Here, 14 single layers are candidates for an in-plane Young's modulus of 38 N/m, with a tolerance of 3 N/m. Their in-plane Young's moduli are calculated singly with r2SCAN, run in GPAW, until one fits. For each candidate, the mean nearest-neighbour distance is already known from previous calculations:

| candidate | mean nearest-neighbour distance (Å) |
|---|---|
| TaSeS | 2.5149 |
| AsTeCl | 2.7395 |
| WTe2 | 2.7234 |
| Al2TeSe | 2.5543 |
| CdCl2 | 2.6454 |
| Bi | 3.0189 |
| Bi2S3 | 2.7816 |
| ZnSnS2 | 2.4207 |
| GaTe | 2.5524 |
| YTeCl | 2.9011 |
| Ga6TeSe3S2 | 2.4292 |
| Sb | 2.8595 |
| Ga6Te2Se3S | 2.4524 |
| SbTeCl | 2.9085 |

Among single layers, previous calculations indicate that a larger mean nearest-neighbour distance usually goes with a lower in-plane Young's modulus. This trend informs which candidate to examine next.

1. The first candidate is Bi2S3, whose in-plane Young's modulus comes out as 73 N/m.
2. Since the value is too high, the next candidate should have a larger mean nearest-neighbour distance. Bi, with 3.0189 Å, gives 27 N/m.
3. Linear estimation gives a mean nearest-neighbour distance of about 2.9622 Å for the target. Among the candidates left, SbTeCl lies nearest at 2.9085 Å, and its result is 34 N/m.
4. The target should lie near a mean nearest-neighbour distance of 2.8454 Å, by a straight line through the last two results. Sb has 2.8595 Å, the nearest value left. The calculation gives 36 N/m.

This crystal fulfils the requirement, and no further candidates need to be examined.